The question for this entry: which of 13 crystals that contain indium has a transverse speed of sound of 2.82 km/s, within 0.06 km/s? We calculate the transverse speed of sound with PET-OMat-S in UPET 0.3.1, one candidate at a time. Earlier calculations give the volume per atom for each candidate, as listed below.

\begin{tabular}{lrr}
\hline
candidate & structure & volume per atom (Å³) \\
\hline
AlInB2Sb4 & Cm & 25.339 \\
LaMn4In8 & I4/mmm & 19.308 \\
Ga2InSb3 & P3m1 & 32.230 \\
Al2InAsP2 & Imm2 & 23.370 \\
AlInCdTe2S2 & C2 & 30.407 \\
ZnIn2Te2Se2 & Fmm2 & 32.013 \\
AlIn4P5 & Imm2 & 25.159 \\
Y4InN5 & R-3m & 14.373 \\
Ga3InSbN3 & Pmm2 & 16.006 \\
In7Au4Bi & Amm2 & 25.664 \\
Al5InAs4P2 & Pmm2 & 23.485 \\
In4BSb5 & Cm & 32.094 \\
Ga3InSb4 & P3m1 & 31.690 \\
\hline
\end{tabular}

Among crystals that contain indium, a larger volume per atom mostly goes with a lower transverse speed of sound, according to earlier results. This tells us where to look first.

1. We start with Al2InAsP2, which gives 3.25 km/s.
2. That is too high, so next we take a crystal with a larger volume per atom: In7Au4Bi, whose volume per atom is 25.664 Å³. It gives 1.19 km/s.
3. Drawing a straight line through the last two points, we expect the target near a volume per atom of 23.849 Å³. So we take Al5InAs4P2 (23.485 Å³) and get 3.29 km/s.
4. Fitting a straight line to the last two results gives an estimated volume per atom of 23.973 Å³. AlIn4P5, at 25.159 Å³, is the best match left. It yields 2.84 km/s.

That is within the tolerance, so this is the crystal we were looking for.